Search over biaxial strain in the (100) plane for a specified minimum direct gap of ZrPtS4 (P2/m)

The aim is to establish, by PBE+D3(BJ) calculations in VASP, the biaxial strain in the (100) plane at which the minimum direct gap of ZrPtS4 (P2/m) equals 0.567 eV to within 0.010 eV. For this study, calculations are possible at -4.5, -3, -1.5 and 0 % and at no other setting.

The initial run was made at 0 % and gave 0.817 eV.

Because the first setting was at the edge of the range and its value was too high, the remaining settings all lie in one direction. -1.5 % follows and returns 0.789 eV.

Moving the right way, but not far enough: the search continued to -3 %, giving 0.734 eV.

That was in the right direction but short of the target. Going further, to -4.5 %, gives 0.560 eV.

This is within tolerance of the target, so the search ends after four runs.

By interpolation between the runs, the value would be exactly 0.567 eV at roughly -4.44 %.